Finding the biaxial strain in the (0001) plane at which TaNbV3Mn (R3m) reaches a target strain normal to the plane

At which biaxial strain in the (0001) plane does the strain normal to the plane of TaNbV3Mn (R3m) reach 0.8 %, within 0.2 %? This question is answered by calculations with PET-MAD-S 1.6 in UPET. Runs are available at -2, -1, +1 and +2 % and at no other settings.

We begin at +2 % and obtain −1.4 %.

It is known that a crystal that is stretched in a plane usually gets thinner across it. With the present value too low, the search therefore continues with −1 %, and the result is 0.9 %.

Since this is within the tolerance, the search is complete.